Which of the 13 crystals that contain zinc has an effective electron mass of 0.489 mₑ? A result within 0.010 mₑ is accepted, and the effective electron mass is obtained for each candidate separately from r2SCAN calculations in the unnamed plane-wave code.

For each candidate, the band gap has been calculated previously. These values are collected in the table.

| candidate | band gap (eV) |
|---|---|
| Li4Zn4As3P (P-43m) | 1.37 |
| ZnH4SeN2 (P2_1) | 2.99 |
| Zn2CdTe2S (Cm) | 1.19 |
| MgZnCdTe3 (P3m1) | 1.55 |
| MgZn2C3N6 (C2/m) | 2.89 |
| Zn3TeSeS (Imm2) | 1.61 |
| Zn2Cd2SiGeS8 (C2/m) | 0.40 |
| SrZnO2 (Pnma) | 2.78 |
| Zn2Cd2HgS5 (R3m) | 1.05 |
| ZnCd3Hg2O6 (Cm) | 0.49 |
| SrZnO2 (Cmcm) | 2.70 |
| ZnSiO3 (Pbcm) | 4.04 |
| NaZn2AlTe4 (I-42m) | 1.72 |

The selection is guided by earlier results for crystals that contain zinc, in which a larger band gap mostly accompanies a larger effective electron mass.

The search is begun with Zn2Cd2HgS5, for which 0.144 mₑ is obtained.

Since the result falls short of the target, the next candidate should have a larger band gap. ZnH4SeN2 is chosen (2.99 eV), and 0.484 mₑ is obtained.

This result is within the tolerance of the target, so the search among the crystals is complete.